Screening crystals of space group I4/mcm for a given Young's modulus

This section searches 13 crystals of space group I4/mcm for one with a Young's modulus of 72.15 GPa within 4.00 GPa. Each candidate's Young's modulus is calculated in turn with MACE-MPA-0, using MACE 0.3.16. Earlier calculations give the following values of volume per atom for the candidates.

| candidate | volume per atom (Å³) |
|---|---|
| Th2GaH4 | 13.423 |
| Nb2Ni | 16.003 |
| Ca3TiO5 | 13.654 |
| Th2AlH4 | 13.523 |
| Th2InH4 | 14.185 |
| Mg2Ni | 17.354 |
| SrSbNO2 | 13.675 |
| Th2Cu | 26.055 |
| Sr3TiO5 | 15.730 |
| Th2Pd | 26.519 |
| CaOsS3 | 18.983 |
| CuIr2 | 13.742 |
| Ga2Ge | 19.920 |

For crystals of space group I4/mcm, previous results indicate that the Young's modulus is mostly lower where the volume per atom is larger, and the search makes use of this.

Ga2Ge is taken first, and its Young's modulus is 19.21 GPa. This is too low, so a crystal with a smaller volume per atom comes next: Nb2Ni, whose volume per atom is 16.003 Å³. It gives 133.27 GPa. Linear estimate from the last two results: volume per atom about 18.102 Å³. Closest remaining candidate: Mg2Ni, at 17.354 Å³. Result: 69.01 GPa. This meets the target of 72.15 GPa to within tolerance, and the search among the crystals ends.